Biaxial strain in its plane and the film height of ReWS4 (single layer): locating a target value

Exercise: at which biaxial strain in its plane does the film height of ReWS4 (single layer) reach 3.26 Å, within 0.01 Å? We answer this with calculations using PBEsol in Quantum ESPRESSO. The allowed settings are 0, +0.5, +1 and +2 %. We cannot run a calculation at any other setting.

Start with 0 %. The calculation returns 3.29 Å. Step 2. The value from the first run is too high. That run used an end setting, so all remaining settings lie on one side of it. We take +1 % next. The result is 3.26 Å. That is within the tolerance, and no further run is needed.